# Exercise: screening crystals that contain nitrogen for a target longitudinal speed of sound

Problem: which of 11 crystals that contain nitrogen has a longitudinal speed of sound of 6.4 km/s, within 0.1 km/s? We calculate the longitudinal speed of sound one candidate at a time, with PBEsol in VASP. The following table lists the mean atomic mass of each candidate, which is known beforehand.

| candidate | mean atomic mass (u) |
|---|---|
| Ti3VN4 (Pm-3m) | 31.3 |
| Al4P3N (P-43m) | 26.9 |
| YScN2 (P4/mmm) | 40.5 |
| MgZrN2 (R-3m) | 35.9 |
| Zn3Si2GeN6 (C2/m) | 34.1 |
| Zr2N2O (I4/mmm) | 45.3 |
| Ti2VCN2 (I4/mmm) | 31.1 |
| Ta2MoN3 (P-6) | 83.3 |
| B2PN (I-42d) | 16.7 |
| Al3AsPN (Imm2) | 33.5 |
| ZrMoCN (P4/mmm) | 53.3 |

We can use a trend found in earlier results for crystals that contain nitrogen. In these crystals, the longitudinal speed of sound is mostly lower where the mean atomic mass is higher. That guides our choice.

We start with Zn3Si2GeN6. The calculation gives 7.8 km/s. The last result lies above the target. We pick Zr2N2O, since its mean atomic mass of 45.3 u is higher. Its result is 7.0 km/s. A straight line through the last two results puts the target at a mean atomic mass of about 53.7 u. Of the remaining crystals, ZrMoCN comes nearest, with 53.3 u. It gives 8.2 km/s. For ZrMoCN, the value went the wrong way. So the mean atomic mass does not fully determine the outcome. The search goes on. We are above the target. We therefore move to a higher mean atomic mass. The candidate Ta2MoN3 has 83.3 u and gives 6.4 km/s. The result agrees with the target 6.4 km/s within the tolerance. The search ends with this crystal after four runs.